Which of 13 crystals of two elements has an elastic constant C11 of 75.4 GPa, within 10.0 GPa? This is found by calculations with PBEsol in VASP, one candidate at a time.

Earlier calculations give the following values of volume per atom for the candidates.

```
candidate     structure  volume per atom (Å³)
MnAg3        Cu3Au type                16.316
MoO3             P4/nmm                14.000
IrO2             rutile                10.608
TaAl             P4/mmm                16.389
La3Pb        Cu3Au type                31.006
ScPt2       cubic Laves                17.059
Nb2Cu            P4/mmm                17.500
AlCl3              R-3c                19.953
Na2O       antifluorite                14.085
Ca3Bi2            P-3m1                33.783
YO            rock salt                13.462
LiIr            WC type                13.143
Ni3O4             Fd-3m                 9.185
```

Among crystals of two elements, a larger volume per atom has mostly been found together with a lower elastic constant C11. The choice of candidates is guided by this. First, YO is calculated. The result is 349.9 GPa. Too high a value is found. Next comes La3Pb, whose volume per atom is larger, at 31.006 Å³. The result is 68.5 GPa. With this crystal, the search is complete after two runs.